The effective electron mass of Sr2ZrTiO6 (Pmm2) as a function of pressure, with a search for a target value

At which pressure does the effective electron mass of Sr2ZrTiO6 (Pmm2) reach 1.20 mₑ, within 0.04 mₑ? I answer this with r2SCAN calculations in VASP. Runs were possible only at 0, 2, 4, 6 and 8 GPa, so the answer is limited to these settings.

Starting at 0 GPa, I get 1.94 mₑ. At the extreme setting used first, the computed value is too high. The remaining settings lie on a single side, and 4 GPa is taken next. It gives 1.39 mₑ. The last two runs, joined by a straight line, point to about 5.4 GPa. I take 6 GPa as the nearest setting and obtain 1.23 mₑ. With this, the search is done. The result is within the tolerance, and it took three runs.

For reference, here are all of these runs in the order in which I carried them out.

| pressure (GPa) | electron mass (mₑ) |
|---|---|
| 0 | 1.94 |
| 4 | 1.39 |
| 6 | 1.23 |